### Tuning the shortest interatomic distance of GaAs (zinc blende) by uniaxial strain along z

The task is to find the uniaxial strain along z at which GaAs (zinc blende) has a shortest interatomic distance of 2.446 Å, within 0.002 Å. The runs use PBEsol in the unnamed code. The calculations can be done at -3, -2.5, -1, -0.5, 0, +1, +1.5, +2.5 and +3 % and at no other setting.

At 0 %, the first run gives 2.450 Å. Because stretching a crystal usually moves its atoms apart and the current value is too high, the next setting to try is -2.5 %. This yields 2.430 Å. A straight line through the last two runs reaches the target at about -0.50 %. The nearest available setting is -0.5 %. It gives 2.446 Å. That meets the tolerance, and the search stops after three runs.